Task: among 12 crystals of space group P-3m1, find one with a density of 10.49 g/cm³, within 0.20 g/cm³. Each candidate is calculated separately with SevenNet-0 in SevenNet. The following table gives the mean atomic mass, which is known in advance for all candidates:

| candidate | mean atomic mass (u) |
|---|---|
| CuAu5Sn6 | 146.7 |
| AlMo4P2C | 60.6 |
| CdPb2SeS2 | 111.7 |
| Mg3P2 | 27.0 |
| Zr2VCN2 | 45.6 |
| Hf2TeN2 | 102.5 |
| BaAg2S2 | 83.4 |
| SrZn2N2 | 49.3 |
| Nb2SnO6 | 44.5 |
| La3TiAl2O9 | 44.2 |
| CoNiAs2 | 66.9 |
| ZnCu5O6 | 39.9 |

In earlier results for crystals of space group P-3m1, crystals with a higher mean atomic mass mostly show a higher density. That is the rule used here to select candidates.

We start with CoNiAs2. Its density comes out as 7.88 g/cm³.

Since the result is too low, we pick a crystal with a higher mean atomic mass, namely CdPb2SeS2 (111.7 u), and get 7.22 g/cm³.

The result for CdPb2SeS2 moved away from the target, against the rule of thumb, so mean atomic mass is not all that counts. The search goes on. Since the result is too low, we pick a crystal with a higher mean atomic mass, namely CuAu5Sn6 (146.7 u), and get 10.57 g/cm³.

Here the search ends, since this is the crystal we wanted.